The question here is which of the 12 crystals of space group F-43m comes to a formation energy of −0.72 eV/atom, to within 0.03 eV/atom. Calculations are done one candidate at a time, with PBE in GPAW. Each candidate's mean atomic mass, known in advance, is as follows.

```
candidate   mean atomic mass (u)
ScTiIr6B                   139.7
ZnCuO2                      40.2
MgAu4Sn                    155.1
BaSrHfSnO6                  61.8
TaPd5                      118.8
CaZnCr4S8                   40.7
ZrAg5                      105.1
NbAlAgRu                    82.2
GaW4Te8                    140.5
ZrSi4GeN8                   27.7
MgCu4Sn                     66.2
MgAg4Sn                     95.7
```

The choice was guided by earlier results for crystals of space group F-43m: where the mean atomic mass is higher, the formation energy is mostly higher as well.

1. Starting with ZnCuO2, the calculated formation energy is −0.86 eV/atom.
2. The value is below the target, so CaZnCr4S8 is chosen for its higher mean atomic mass of 40.7 u. Its result is −0.89 eV/atom.
3. The rule of thumb fails for CaZnCr4S8: its result is further from the target than before. Mean atomic mass therefore cannot be the only factor, and the search continues. As the result falls short of the target, the next candidate has a higher mean atomic mass. BaSrHfSnO6 (61.8 u) yields −2.75 eV/atom.
4. Against expectation, BaSrHfSnO6 took the result away from the target. Clearly more than mean atomic mass is involved. The search proceeds with the remaining candidates. With the result too low, the next choice is MgAu4Sn, which has a higher mean atomic mass (155.1 u). The calculation gives −0.16 eV/atom.
5. Taking the last two results as points on a straight line places the target at a mean atomic mass near 134.9 u. With 139.7 u, ScTiIr6B is the nearest remaining candidate. It gives −0.72 eV/atom.

This crystal is therefore the one sought, and the search ends here.